# Finding the pressure that gives GaN (wurtzite) a chosen volume per atom

For GaN (wurtzite), we search for the pressure that brings the volume per atom to 11.327 Å³, accepting any result within 0.020 Å³. All runs use Stillinger-Weber in LAMMPS. Runs are available at 0, 3, 6 and 9 GPa and at no other settings.

The first run, at 0 GPa, gives 11.483 Å³. The value obtained so far is too high. Since pressure lowers the volume per atom, the next run uses 6 GPa, which gives 11.164 Å³. From the last two results, a linear estimate places the target at roughly 2.9 GPa. The run at 3 GPa, the nearest available setting, yields 11.320 Å³. The result is close enough to the target of 11.327 Å³, and no further runs are needed.